Goal: an elastic constant C11 of 52 GPa, within 10 GPa. Candidates: 10 crystals of the Cu3Au type. Method: PET-OMAD-S in UPET 0.3.1, one candidate per run. Each candidate has a known mean nearest-neighbour distance from earlier calculations. See the table.

| candidate | mean nearest-neighbour distance (Å) |
|---|---|
| YSn3 | 3.2849 |
| TiIr3 | 2.7090 |
| HgPd3 | 2.8079 |
| ZrIr3 | 2.7803 |
| SrPb3 | 3.4957 |
| ScPt3 | 2.7934 |
| ZrPt3 | 2.8247 |
| HfZn3 | 2.8195 |
| HfIr3 | 2.7729 |
| CuAu3 | 2.8067 |

Among crystals of the Cu3Au type, earlier results link mean nearest-neighbour distance and elastic constant C11. A larger mean nearest-neighbour distance mostly means a lower elastic constant C11. We pick candidates on that basis. The first candidate is ZrPt3. Its elastic constant C11 comes out as 332 GPa. Above the target. The next candidate, YSn3, has a larger mean nearest-neighbour distance of 3.2849 Å. It gives 61 GPa. So this is the crystal we wanted. It meets 52 GPa.